Search for a chosen Fermi velocity among crystals that contain iodine

A Fermi velocity of 2.45 ×10⁵ m/s, within 0.20 ×10⁵ m/s, is sought among 13 crystals that contain iodine. Candidates are calculated one after another with r2SCAN in VASP. All structures were first relaxed with PBEsol. The values were then calculated on these structures. Each candidate's mean atomic mass is known beforehand, as listed below.

```
candidate  structure  mean atomic mass (u)
CoNiSbI         P3m1                 91.57
Fe2PI           R-3m                 67.39
NiAgPI           R3m                 81.11
RbI3          I4/mmm                116.54
Hg2SbI          P3m1                162.46
Mn2PI           P3m1                 66.94
Co2PI           R-3m                 68.94
Hg2PI           P3m1                139.76
AgAsPI          Pmm2                 85.17
InAgPI           R3m                 95.14
CaTiAsI         Pmm2                 72.44
Mn2PI           R-3m                 66.94
Ni2PI           R-3m                 68.81
```

Earlier results for crystals that contain iodine suggest a rule. A higher mean atomic mass mostly comes with a higher Fermi velocity. Candidates were chosen with this in mind.

The first candidate is RbI3. Its Fermi velocity is 4.95 ×10⁵ m/s. The result is too high. The next crystal, CaTiAsI, has a lower mean atomic mass of 72.44 u. It yields 2.43 ×10⁵ m/s. The crystal meets the condition. The search took two runs.